Finding a wanted density among crystals of space group P-6m2

Among 12 crystals of space group P-6m2, I searched for one with a density of 2.326 g/cm³, within 0.200 g/cm³. The calculations used SevenNet-0+D3(BJ) in SevenNet 0.13.0, one candidate per run. The mean atomic mass is already known for each candidate. Here it is:

<table>
<tr><th>candidate</th><th>mean atomic mass (u)</th></tr>
<tr><td>In2SeS</td><td>85</td></tr>
<tr><td>Mo2TeSe3</td><td>93</td></tr>
<tr><td>GaInS2</td><td>62</td></tr>
<tr><td>SiGeO4</td><td>27</td></tr>
<tr><td>CdAgHCO3</td><td>40</td></tr>
<tr><td>MoTeSe</td><td>101</td></tr>
<tr><td>Y2Te2O</td><td>90</td></tr>
<tr><td>GaInBi2O6</td><td>70</td></tr>
<tr><td>Al2SeS</td><td>41</td></tr>
<tr><td>La4P2O3</td><td>74</td></tr>
<tr><td>NaCdCO3F</td><td>31</td></tr>
<tr><td>Ga2SeS</td><td>63</td></tr>
</table>

Among crystals of space group P-6m2, a higher mean atomic mass mostly goes with a higher density. That is what earlier results show. It guided my choice here.

The first candidate is In2SeS. Its density comes out as 5.104 g/cm³.

The value is too high. Next came Al2SeS, with a lower mean atomic mass of 41 u. That gives 3.005 g/cm³.

A straight line through the last two results puts the target at a mean atomic mass of about 27 u. SiGeO4 comes nearest among those left, at 27 u. It gives 2.397 g/cm³.

That matches the target of 2.326 g/cm³. The search ends with this crystal, after three runs.